From a set of 9 crystals that contain selenium, a crystal with a density of 5.156 g/cm³, within 0.080 g/cm³, is to be found by successive LDA calculations with VASP 6.6.1.

The candidates are listed below together with their known mean atomic masses.

\begin{tabular}{lrr}
\hline
candidate & structure & mean atomic mass (u) \\
\hline
PtSnSe2S2 & Pm & 89 \\
Zn8SeS7 & P3m1 & 52 \\
SnSeS & C2/m & 77 \\
MnPt2Se3 & P-3m1 & 114 \\
Cu2ZnSnSe4 & I-4 & 78 \\
Zn3CdTe2Se2 & P3m1 & 90 \\
NaNbSeS & P-6m2 & 57 \\
MgZn3Cd2Se6 & P31m & 77 \\
MgZn3Se4 & Pm-3m & 67 \\
\hline
\end{tabular}

In previous results for crystals that contain selenium, the mean atomic mass and the density tend to rise together, so a higher mean atomic mass is taken to indicate a higher density when candidates are selected.

1. A value of 7.218 g/cm³ is obtained for PtSnSe2S2, the first candidate.
2. A lower mean atomic mass is sought next because the value is too high, and MgZn3Se4, with a mean atomic mass of 67 u, gives 6.082 g/cm³.
3. The result lies above the target, and the next candidate is therefore NaNbSeS, whose mean atomic mass is lower at 57 u. A value of 5.192 g/cm³ is obtained.

The target of 5.156 g/cm³ is thus met by this crystal, and no further candidates were examined.